The aim here is to find the pressure at which YSc3InN5 (Imm2) has a lattice parameter b of 4.561 Å to within 0.006 Å. We address this with PBE in CP2K 2026.2. Runs are available at 0, 5, 10 and 15 GPa and at no other settings.

A first run at 0 GPa returns 4.673 Å.

The value so far is too high. Since pressure usually shortens the lattice parameters, the next run moved to 10 GPa, which gave 4.593 Å.

A straight line through the last two runs reaches the target at about 14.0 GPa. The nearest available setting is 15 GPa, which gives 4.559 Å.

The result falls within the tolerance, so this setting is the one we keep.